Fermi velocity of ScS (rock salt) as a function of strain along [001] under uniaxial stress, and where it meets the target

The question here is at which strain along [001] under uniaxial stress the Fermi velocity of ScS (rock salt) reaches 7.25 ×10⁵ m/s, within 0.01 ×10⁵ m/s. I answered it with optB86b-vdW calculations in VASP 6.6.1. The structures used here come from an earlier relaxation with PBEsol, not with the method used for these values. I should say that runs are possible at 0, +0.8, +1.6 and +2.4 % and at nothing in between.

The first run was at +0.8 %, with a result of 7.34 ×10⁵ m/s.

That is too high, and from one run alone it isn't clear which way to go, so the second run was at +2.4 %. It gave 7.15 ×10⁵ m/s.

The linear estimate from the two latest runs is about +1.56 %. At +1.6 %, the nearest setting available, the result was 7.25 ×10⁵ m/s.

That meets the target within the tolerance, so there was no need to go further. In all, the search used three runs.